At which biaxial strain in the (100) plane does the mean nearest-neighbour distance of Ba2TaSnO6 (P4/mmm) reach 2.1971 Å, within 0.0010 Å? I answer this with PBEsol calculations in VASP 6.6.1. Runs are possible at -1.2, 0, +1.2 and +2.4 %, and at no settings outside this list.

I start at 0 %, which gives 2.2094 Å.

At this point the result was too high. It is known that stretching a crystal usually moves its atoms apart, so the next run used −1.2 % and gave 2.1974 Å.

With that, the target is met and no further runs are needed.